At which strain along [010] under uniaxial stress does the density of ZnSiO3 (Imm2) come to 5.202 g/cm³, within 0.007 g/cm³? This is answered with calculations using PBE in VASP. At settings other than -3, -2, -1 and 0 %, no runs could be done.

We start at 0 %, which gives 5.186 g/cm³.

Up to this point the value was too low. It is known that stretching a crystal usually lowers its density, so the search moved to -2 % and obtained 5.253 g/cm³.

The runs at -2 % and 0 % enclose the target, so we continue at -1 % in between. This gives 5.220 g/cm³.

The neighbouring settings -1 % and 0 % gave results on either side of 5.202 g/cm³, but neither came within the tolerance. The closer of the two was 0 %, with 5.186 g/cm³. A straight line between the two results reaches 5.202 g/cm³ at about -0.5 %.